### Finding the biaxial strain in the (001) plane that gives Zr4HfO10 (I4/mmm) the wanted volume per atom

So, for Zr4HfO10 (I4/mmm), we're looking for the biaxial strain in the (001) plane where the volume per atom comes out at 10.76 Å³, within 0.02 Å³. Each run is a SevenNet-l3i5+D3(BJ) calculation in SevenNet. Before guessing, remember that the setting can only be -2.25, -1.5, -0.75 and 0 %, because those are the runs we are able to do.

Our first run is at 0 %, and it returns 11.10 Å³. With the value too high, and given that stretching a crystal usually gives it more volume, the next setting to try is -1.5 %. It gives 10.87 Å³. Put a straight line through the last two results and it crosses the target around -2.22 %. The closest setting on offer is -2.25 %, which gives 10.76 Å³. Here the result is inside the tolerance, and the search is done after three runs.